At what share of Ca replaced by Mg does the Debye temperature of CaS (rock salt) reach 502 K, to within 6 K? Calculations with PBEsol in VASP 6.6.1 answer the question. Any answer has to come from a short list, since runs are available at 0, 25, 50, 75 and 100 % and nowhere in between.

We begin at 75 %, which yields 533 K. The result lies above the target. To learn which way to move, we need a second point, so the next run is at 50 %. It comes out at 503 K. The result is within the tolerance, so the search finishes after two runs.